To find a crystal among 12 crystals that contain tellurium whose effective electron mass equals 0.389 mₑ within 0.010 mₑ, we calculated the effective electron mass candidate by candidate using revPBE in FLEUR. Structural relaxation had been carried out separately with PBEsol before the properties were computed.

For each candidate, the band gap obtained in earlier calculations is given in the table below.

| candidate | band gap (eV) |
|---|---|
| Ca4TeS3 (Pm-3m) | 2.069 |
| Sr2ZnTeO6 (Fm-3m) | 1.547 |
| BaSrZnTeO6 (F-43m) | 1.267 |
| LaTeF (P4/nmm) | 0.565 |
| CaTe (rock salt) | 1.505 |
| ZnCdTe2 (P3m1) | 0.991 |
| Zn2TeS (P3m1) | 0.432 |
| Ca4Te3S (Pm-3m) | 1.659 |
| B2Te5 (I4/m) | 0.648 |
| Ca2TeS (P4/mmm) | 1.757 |
| Zn3CdTe4 (Cm) | 1.158 |
| Cs2TeCl6 (Fm-3m) | 2.688 |

The choice of candidates was guided by earlier results for crystals that contain tellurium, in which a larger band gap mostly goes together with a larger effective electron mass.

We began with Cs2TeCl6, for which the calculation yields 0.669 mₑ. This is above the target, so we turned to a crystal with a smaller band gap, namely Sr2ZnTeO6 (1.547 eV), which gives 0.253 mₑ. A straight line through the last two results puts the target at a band gap of about 1.920 eV. Of those left, Ca4TeS3 comes nearest (2.069 eV), and it gives 0.390 mₑ. This crystal is therefore the one sought, and the search ended after three runs.